I looked for the pressure that brings the minimum direct gap of SiGeO4 (Ima2) to 4.673 eV, within 0.005 eV, using r2SCAN in VASP. The atomic positions and cells were relaxed with PBE first, and the calculations here were run on those structures. Only 0, 1.5, 3 and 6 GPa are available as settings for the runs, so intermediate values can't be checked directly.

Starting at 0 GPa, the result is 4.657 eV.

Since the first run used an extreme setting and its value was too low, the search can only move one way from there. The next run, with 3 GPa, gave 4.721 eV.

Between 0 GPa and 3 GPa the value crosses the target, so 1.5 GPa is next. It comes out at 4.670 eV.

The search ends at 1.5 GPa, with 4.670 eV against 4.673 eV, after three runs in total.

For reference, this table lists every run from above in the order they were done.

```
pressure (GPa),minimum direct gap (eV)
0,4.657
3,4.721
1.5,4.670
```